We look for the biaxial strain in the (0001) plane at which AlGa5In2N8 (P3m1) has a band gap of 0.455 eV, within 0.007 eV, using PBE+D3(BJ) calculations in GPAW 26.7.0. Before these calculations, the crystal structures had been relaxed with PBE. Calculations are available only at the following settings: -1.6, -0.8, 0, +0.8 and +1.6 %.

We start at +1.6 % and obtain 0.591 eV. Starting at an extreme setting gave a value above the target. The remaining candidates therefore all lie on one side, and 0 % is tried next. The result is 0.542 eV. The last step did not go far enough. At -0.8 % the result is 0.503 eV. From the last two runs, a linear estimate gives about -1.78 %. The closest available setting, -1.6 %, yields 0.454 eV. The result is close enough to the target of 0.455 eV, and the search stops here.